To find which of 14 crystals that contain sodium reaches an effective electron mass of 0.687 mₑ within 0.020 mₑ, we ran PBE calculations in VASP, one candidate at a time. Each candidate's band gap had been calculated earlier. These values are given below.

```
candidate            band gap (eV)
Na3YZnSe4 (P-43m)              1.4
KNaCl2 (P-3m1)                 4.9
RbNa3F4 (Pm-3m)                4.7
NaBiO2 (C2/c)                  1.2
NaLiTa2O6 (Cmmm)               2.3
Cs2Na2TeS (P4mm)               2.0
Na2YTe2F (Cmmm)                0.9
RbNaHI (P4mm)                  3.3
KNaGeF6 (F-43m)                5.7
NaAsSeS (R3m)                  0.9
KNaLa2Sn4O12 (Pmm2)            1.2
Na8SeS3 (Pm-3m)                2.3
NaLi3Nb4O12 (R3)               3.9
NaLiCO3 (C2/m)                 4.2
```

We used a trend from earlier results for crystals that contain sodium: those with a larger band gap mostly have a larger effective electron mass. The search began with RbNaHI. Its effective electron mass was 0.430 mₑ. Too low. The next candidate, NaLiCO3, had a larger band gap of 4.2 eV and came out at 0.697 mₑ. That matched the target of 0.687 mₑ, and no further crystals were checked.